In this exercise, we look for the biaxial strain in the (001) plane at which Al8Cu3Pt (C222) has an in-plane stress of 1.0 GPa, to within 0.2 GPa. The calculations use PET-OMat-S in UPET 0.3.1. You can only run the calculation at the following settings: -1.5, -0.75, +0.75 and +1.5 %.

We start at -1.5 % and get -2.2 GPa.

So far the value is too low. Since more stretching needs more tensile stress, the next run uses -0.75 %, which gives -1.1 GPa.

The linear estimate from the last two runs is about +0.68 %. Of the available settings, +0.75 % is nearest. It gives 0.9 GPa.

The result is within the tolerance, and the search is finished after three runs.